Matching a required longitudinal speed of sound within a set of crystals of space group P4/mmm

Aim: among 15 crystals of space group P4/mmm, find one with a longitudinal speed of sound of 3.27 km/s (tolerance 0.10 km/s). Each candidate is calculated in turn with SevenNet-l3i5, using SevenNet. The mean atomic mass of each candidate is already known:

```
candidate   mean atomic mass (u)
Cd2TeS                      96.1
Ca6GeSnO2                   46.4
TaPbNO2                     86.8
Sc2ZnAl                     45.6
CoNiPt4                    149.7
Sr2CaHf3O9                  59.7
AlCu2Rh                     64.2
CaSnPb2                    143.3
YCd4PO4                     63.4
Ti2MnFe                     51.6
Zn4Te2SeS                   78.5
BaHf2SnO6                   70.9
La2In8Co                   114.1
Sr2NbSnO6                   48.3
NbRuPb2O6                   70.4
```

Within crystals of space group P4/mmm, earlier results suggest that a higher mean atomic mass mostly means a lower longitudinal speed of sound. Candidates picked with that in mind.

First candidate: Cd2TeS, longitudinal speed of sound 3.86 km/s. Too high, so next a crystal with a higher mean atomic mass: CaSnPb2 (mean atomic mass 143.3 u), which gives 2.43 km/s. From a linear estimate the target should lie at a mean atomic mass of about 115.6 u. The nearest candidate still untried is La2In8Co, at 114.1 u, which gives 3.27 km/s. Match found: this is the crystal that was looked for. Search closed.